We want to find the biaxial strain in the (001) plane at which the in-plane stress of Cs2NaInCl6 (Fm-3m) comes to 0.46 GPa, to within 0.09 GPa, and use PET-OMAD-S+D3(BJ) calculations in UPET 0.3.1 for this purpose. It is worth keeping in mind that the runs are limited to a fixed set of settings, namely -1.6, -0.8, +0.8 and +1.6 %.

The search begins at -0.8 %, where the value is -0.49 GPa. As more stretching needs more tensile stress, and the present value is too low, the search moves towards +0.8 %. With this setting we obtain 0.44 GPa. This is within the tolerance of the target, so the search ends here.